Calculations with r2SCAN in the unnamed plane-wave code were run to find the pressure that brought the volume per atom of InTe (rock salt) to 27.2 Å³ within 0.2 Å³. The available runs covered 0, 2, 4, 6 and 8 GPa, and nothing in between or beyond.

Run one was done at 0 GPa and gave 30.2 Å³. The last result was too high. The next setting, 2 GPa, was chosen on the side indicated by the fact that pressure lowers the volume per atom. It gave 29.0 Å³. The last step went the right way but not far enough, so the next run was at 4 GPa. It gave 28.1 Å³. The last two runs, joined by a straight line, indicated about 6.0 GPa. At 6 GPa, the closest available, the result was 27.3 Å³. That value lay within the tolerance, and the search was closed.

A complete log of the runs, in order of execution, follows.

| pressure (GPa) | volume per atom (Å³) |
|---|---|
| 0 | 30.2 |
| 2 | 29.0 |
| 4 | 28.1 |
| 6 | 27.3 |